# Finding a crystal with a wanted ionisation energy among films with (110) faces

I searched 9 films with (110) faces for an ionisation energy of 5.809 eV, allowing 0.100 eV. The calculations were made with PBE in SIESTA 5.4.2, one candidate after another.

From earlier calculations, the mean nearest-neighbour distance of every candidate is already known. The values are as follows.

| candidate | crystal structure | film | mean nearest-neighbour distance (Å) |
|---|---|---|---|
| ZrO2(110) | I4_1/amd | 4.2 Å | 1.982 |
| TiO2(110) | – | 13 Å, O at the surface | 1.865 |
| In5Sb2As3(110) | – | 11 Å, Sb at the surface | 2.679 |
| BaTe(110) | rock salt | 4.9 Å | 3.327 |
| TiSnS4(110) | Imma | 7.6 Å | 2.421 |
| InBi(110) | zinc blende | 4.8 Å | 2.944 |
| SrF2(110) | fluorite | 8.2 Å | 2.455 |
| Cs2SiF6(110) | Fm-3m | 6.3 Å | 2.023 |
| Na2Se(110) | antifluorite | 19.4 Å | 2.933 |

In earlier results for films with (110) faces, the mean nearest-neighbour distances and ionisation energies mostly move in opposite directions, a larger mean nearest-neighbour distance going with a lower ionisation energy. I used this when choosing among the candidates.

The first calculation, for Cs2SiF6(110), gave 7.492 eV. As the value was too high, I moved to In5Sb2As3(110), whose mean nearest-neighbour distance of 2.679 Å is larger. It gave 4.162 eV. The last two results, taken on a straight line, point to a mean nearest-neighbour distance of about 2.355 Å. With 2.421 Å, TiSnS4(110) comes nearest of the remaining candidates, and its result was 6.125 eV. From a linear estimate through the last two results, a mean nearest-neighbour distance of about 2.463 Å would be needed. The nearest candidate left was SrF2(110), at 2.455 Å, giving 6.107 eV. I regret that the search ended without finding a crystal that meets the requirement. By the rule that guided it and by the results obtained, the mean nearest-neighbour distance of the wanted crystal should fall between 2.455 Å and 2.679 Å. No untried candidate lies in that interval. Of all the crystals computed, SrF2(110) came closest, with 6.107 eV.